Searching crystals that contain selenium for a target minimum direct gap

Goal of this workflow: among 13 crystals that contain selenium, find one whose minimum direct gap is within 0.06 eV of 2.03 eV. The candidates are calculated one at a time in VASP 6.6.1 at the r2SCAN+rVV10 level. We started from structures that had been relaxed with PBE. The table below lists the mean atomic mass of each candidate, which is already known.

```
candidate,structure,mean atomic mass (u)
Cd2HgTe2Se,P3m1,126.6
Pb6Se5S,C2/m,139.2
BeCd2Te2Se,P3m1,94.7
BaAg2SnSe4,I222,98.5
Ca3Se2S,P-6m2,51.7
Cd2SeS,R3m,84.0
Pb8Te3Se3S2,Pmm2,146.3
Cs2Se3,Cmc2_1,100.5
Li6Hf2Se7,C2/c,63.4
ZrHfSe4,Pc,97.6
LiInSe2,Pna2_1,69.9
MgCd2SnSe4,Pmm2,85.5
ZnCdTeSe,P3m1,96.1
```

For crystals that contain selenium, earlier calculations suggest that as mean atomic mass rises, minimum direct gap tends to fall. The choice of the next candidate follows this trend.

The first candidate is Pb8Te3Se3S2, and its minimum direct gap comes out at 0.80 eV.

Since we fell short, the next choice is BaAg2SnSe4, with a lower mean atomic mass of 98.5 u. Its result is 0.65 eV.

For BaAg2SnSe4, the value went the wrong way despite the rule of thumb. The mean atomic mass does not tell the whole story. We need to go up, so we try Ca3Se2S, whose mean atomic mass of 51.7 u is lower. The calculation gives 3.39 eV.

Going by a straight line through the last two points, the target should sit at a mean atomic mass of about 74.9 u. The best match still available is LiInSe2, with 69.9 u. Its result is 2.03 eV.

That matches 2.03 eV within the tolerance, so this crystal is the one, found after four runs.